**Setting the density of CoNi3Si3Ge (Pm) by varying the biaxial strain in the (001) plane**

At which biaxial strain in the (001) plane does the density of CoNi3Si3Ge (Pm) reach 6.823 g/cm³, within 0.010 g/cm³? Runs with PBEsol in VASP 6.6.1 answer this. Runs are restricted to -1, 0, +1 and +2 %, and the search is confined to these settings.

First, 0 %: the run gives 6.757 g/cm³.

It is known that stretching a crystal usually lowers its density. Because the current value is too low, the next run used -1 % and obtained 6.825 g/cm³.

This is within the tolerance. The search is complete after two runs.